The task is to identify, among 12 crystals that contain nitrogen, a crystal whose density equals 6.03 g/cm³ within 0.20 g/cm³. Calculations are performed with SevenNet-l3i5 in SevenNet 0.13.0 for one candidate at a time.

Already available for every candidate is the mean atomic mass, listed in the following table.

```
candidate,structure,mean atomic mass (u)
CaLi4N2,I4_1/amd,14
La4S3N2,Pnnm,76
NbMo3CN3,P3m1,54
YSc4AlN6,C2,32
In3As2N,Imm2,85
Zr3HfN4,Pm-3m,64
Ga3InN4,P-43m,48
W3P2N,P-62c,105
Sc3AlIn2N6,Pmm2,40
NbMoCN,R3m,54
SiGe2CN4O2,P1,27
Nb3Ga3N8,Pm,43
```

Earlier results for crystals that contain nitrogen show that those with a higher mean atomic mass mostly also have a higher density, and this guides the choice of the next candidate. As the first candidate we take Nb3Ga3N8. Its density comes out at 5.01 g/cm³. Since the result lies below the target, we turn to a crystal with a higher mean atomic mass, namely NbMo3CN3 at 54 u. It gives 8.54 g/cm³. From the last two results on a straight line, the target lies at about 46 u in mean atomic mass. The run on Ga3InN4 (48 u) gives 6.18 g/cm³. With this value inside the tolerance, the crystal sought has been found, and the search ends after three runs.